The target is a band gap of 5.56 eV for LaB2ClO4 (P-1), with a tolerance of 0.02 eV. The pressure is varied between runs, each calculated with r2SCAN in VASP. The geometries on which these values rest were obtained by relaxation with PBEsol. At settings other than 0, 4, 8 and 12 GPa, no runs could be done.

The first run, at 0 GPa, gives 5.29 eV. The value from the first run is too low, and that run used the extreme setting. Accordingly, the search continues on the one remaining side with 8 GPa, which gives 5.70 eV. A straight line through the last two runs reaches the target at about 5.3 GPa. The nearest available setting is 4 GPa, which gives 5.56 eV. This lies within the tolerance, and the search ends after three runs.